# Which thickness of a film with (11-20) faces puts the minimum direct gap of CdTe (wurtzite) where I want it

I want to find the thickness of a film with (11-20) faces at which the minimum direct gap of CdTe (wurtzite) reaches 2.388 eV, within 0.040 eV, using HSE06@PBE calculations in GPAW 26.7.0. The structures are not relaxed at this level. I took them from a PBEsol relaxation done beforehand. I can only run the calculations at 4.6, 6.9, 9.2 and 11.5 Å.

At 11.5 Å the result is 2.213 eV. My starting point was already at the end of the range, and the result there was too low. That leaves only one direction to go, so the next run was 6.9 Å, which gave 2.552 eV.

The results at 6.9 Å and 11.5 Å bracket the target. I ran 9.2 Å between them and got 2.370 eV. Close enough to 2.388 eV. Search done.